At which shear strain between [001] and [110] does the band gap of SiO2 (rutile) reach 5.535 eV, within 0.004 eV? We answer this with PBE calculations in CP2K 2026.2. These calculations start from structures relaxed with LDA. The choice of settings is limited to 0, +2.25, +4.5 and +6.75 %.

The search begins at 0 %, with a result of 5.548 eV.

The first result, taken at an end of the range, was too high. This leaves only one direction open. Running with +4.5 % gives 5.500 eV.

The last two runs define a line that meets the target near +1.2 %. Running at +2.25 %, the nearest setting, gives 5.537 eV.

The result lies within the tolerance, and the target of 5.535 eV is met after three runs.

Below, the runs described above are listed in the order they were made.

| strain (%) | band gap (eV) |
|---|---|
| 0 | 5.548 |
| 4.5 | 5.500 |
| 2.25 | 5.537 |